The aim is to find the biaxial strain in the (100) plane that brings the strain normal to the plane of TiO2 (I4_1/amd) to 0.3 %, to within 0.1 %. Calculations use Buckingham in LAMMPS 22 Jul 2025. Any run has to use one of -1.6, -0.8, +0.8 and +1.6 %.

A first run at -1.6 % returns 0.6 %.

So far the result is too high. Given that a crystal that is stretched in a plane usually gets thinner across it, -0.8 % is the natural next step, and it gives 0.3 %.

Since this falls within the tolerance, no further run is needed.